Question for this entry: at which biaxial strain in the (0001) plane does the in-plane stress of WMoSe4 (P-6m2) come to 1.97 GPa (within 0.30 GPa)? I answer it with GFN1-xTB runs in tblite. I can only run the calculations at -1.6, -0.8, +0.8 and +1.6 %.

The first run, at -0.8 %, gives -1.43 GPa. Result is too low. From physics, more stretching needs more tensile stress. Next I ran +1.6 %, and it gave 2.70 GPa.

The linear estimate from the last two runs is about +1.18 %. I used +0.8 %, the closest setting, and got 1.39 GPa. No setting hits the target. +0.8 % and +1.6 % are neighbours, and 1.97 GPa lies between their results, but neither is within tolerance. The closest is +0.8 % with 1.39 GPa. A straight line between the two reaches 1.97 GPa at about +1.15 %.